**Setting the volume per atom of SrF2 (fluorite) by varying the biaxial strain in the (001) plane**

At which biaxial strain in the (001) plane does the volume per atom of SrF2 (fluorite) reach 15.77 Å³, within 0.03 Å³? Calculations with PBEsol in VASP 6.6.1 answer this. Runs can only be done at -2.4, -1.6, -0.8 and 0 %. Nothing in between is available.

The search begins at 0 %, with a result of 15.99 Å³. We know that stretching a crystal usually gives it more volume. With the value so far too high, the next setting to try is -0.8 %. It gives 15.83 Å³. Right direction, but too short a step. The run at -2.4 %, further on, yields 15.52 Å³. Since the results at -2.4 % and -0.8 % bracket the target, we try -1.6 %, which lies in between, and obtain 15.67 Å³. The target lies between the results for -1.6 % and -0.8 %, two neighbouring settings, but neither result is within the tolerance. The closest is -0.8 %, with 15.83 Å³. A straight line between the two results reaches 15.77 Å³ at about -1.10 %.